Finding the strain along [001] under uniaxial stress that gives Na2O (antifluorite) a chosen band gap

At what strain along [001] under uniaxial stress does the band gap of Na2O (antifluorite) come to 3.74 eV, give or take 0.01 eV? This search answers the question with G0W0@PBE calculations run in VASP. The crystal structures used here had been relaxed beforehand with PBEsol. Runs are available at -3, -2, -1 and 0 % and at no other settings.

At 0 %, the starting point, the calculation yields 3.66 eV. With the starting setting at the edge of what is available and its result below the target, the search can only proceed in one direction. It moves to -2 %, where the calculation returns 3.72 eV. Drawing a straight line through the last two points puts the target near -2.7 %. We run the closest available setting, -3 %, and obtain 3.74 eV. This is within the tolerance, so the search is complete.

Each of the runs above appears in the table below, in the order it was made.

| strain (%) | band gap (eV) |
|---|---|
| 0 | 3.66 |
| -2 | 3.72 |
| -3 | 3.74 |